### Target effective electron mass within a group of single layers

Search over 10 single layers for an effective electron mass of 0.48 mₑ, within 0.02 mₑ. Method: GLLB-SC. Program: GPAW 26.7.0. One candidate per run. Relaxation of the structures was done earlier, with PBEsol. From earlier calculations, the candidates have the following values of band gap.

```
candidate      band gap (eV)
Sn3SO6                   3.8
GeSnBi4Se8               1.0
GeSnBi4S8                1.3
GeSnBi4Te8               1.2
SbCl3                    4.6
Bi2Sb2Te2SeS3            1.6
PbTe                     1.4
W2MoTe6                  1.6
WMoO4                    1.7
HgSbS3                   2.5
```

Trend for single layers: larger band gap, mostly larger effective electron mass. Used to guide the search.

The search starts with SbCl3. The result is 0.82 mₑ. The result is above the target. HgSbS3 has a smaller band gap (2.5 eV) and is tried next. It gives 0.48 mₑ. This crystal meets the target. Done.